At which uniaxial strain along z does the pressure of Na2S (antifluorite) come to 0.41 GPa, within 0.06 GPa? Calculations with PBE, run in the unnamed plane-wave code, are used to find out. Calculations are available only at -2, -1.5, -0.5, +0.5, +1, +1.5, +2, +2.5 and +3 %.

The search begins at +0.5 %, which gives -0.14 GPa. At this stage the result is too low. It is known that stretching a crystal lowers the pressure in it, so the search moved to -1.5 %, which gave 0.44 GPa.

This lies within the tolerance, so the search ends here. An interpolation between the runs puts the point of exactly 0.41 GPa at roughly -1.397 %.